This workflow looks for the thickness of a film with (10-10) faces that brings the work function of Nb2N (P-31m) to 3.867 eV, with a tolerance of 0.003 eV. The calculations use r2SCAN in the unnamed code. The crystal structures used here were relaxed beforehand with PBEsol. The set of settings for which runs can be carried out is fixed to 4.6, 9.1, 13.7 and 18.2 Å.

A first run is made at 4.6 Å. It gives 3.523 eV. With the first run at the edge of the available settings already too low, the search can only continue in one direction. It proceeds to 13.7 Å, where the result is 3.861 eV. The last step went the right way but not far enough, so the next run is at 18.2 Å, further on. It gives 3.869 eV. This value matches 3.867 eV within the tolerance, which ends the search.

For reference, the following table gives each run in sequence, as it was performed.

\begin{tabular}{lr}
\hline
thickness (Å) & work function (eV) \\
\hline
4.6 & 3.523 \\
13.7 & 3.861 \\
18.2 & 3.869 \\
\hline
\end{tabular}